Which crystal fits? A target maximum zone-centre phonon frequency without LO shift among crystals of space group Pmmm

The task is to find a crystal among 13 crystals of space group Pmmm whose maximum zone-centre phonon frequency without LO shift is 1093.26 cm⁻¹. A deviation of 30.00 cm⁻¹ is allowed. We calculate one candidate after another with SevenNet-l3i5 in SevenNet 0.13.0. Earlier calculations give the mean nearest-neighbour distance of every candidate. These values are listed below.

\begin{tabular}{lr}
\hline
candidate & mean nearest-neighbour distance (Å) \\
\hline
Cu3SeC & 2.109 \\
CaCuTeO & 2.363 \\
CdSiH3F3 & 1.732 \\
Si3GeO8 & 1.796 \\
CoNiW2 & 2.631 \\
Hf2SiGeO8 & 1.907 \\
Al8Co3Ni5 & 2.479 \\
Al8CuPtRu6 & 2.572 \\
Al4CoNi2Ir & 2.514 \\
Ni3Pd3Si2 & 2.540 \\
HfNb3O8 & 2.056 \\
FeCoNi2 & 2.449 \\
HfTa3O8 & 2.038 \\
\hline
\end{tabular}

Among crystals of space group Pmmm, a larger mean nearest-neighbour distance mostly goes with a lower maximum zone-centre phonon frequency without LO shift. This is known from earlier results. It guides the choice of candidates.

We start with Al8CuPtRu6. The result is 383.67 cm⁻¹. The last result is too low. We therefore try CdSiH3F3, whose mean nearest-neighbour distance of 1.732 Å is smaller. This gives 1090.45 cm⁻¹. The value agrees with 1093.26 cm⁻¹ within the tolerance. So this crystal is the one we wanted.